Calculations with PBE in SIESTA are used to find the biaxial strain in the (001) plane at which CdSn2O5 (Cmcm) has a density of 5.958 g/cm³, within 0.020 g/cm³. No settings other than -4.5, -3, -1.5 and 0 % can be used for runs.

A value of 5.908 g/cm³ results from the initial run at 0 %. The value obtained so far is too low. Since stretching a crystal usually lowers its density, -3 % was run next, and 6.103 g/cm³ was obtained.

The target is enclosed by the runs at -3 % and 0 %, so -1.5 % is calculated next and gives 6.007 g/cm³. Neither -1.5 % nor 0 % gives a result within the tolerance, although the target of 5.958 g/cm³ lies between them and no setting exists between the two. The best of them is -1.5 %, at 6.007 g/cm³. A straight line between their results meets 5.958 g/cm³ at about -0.8 %.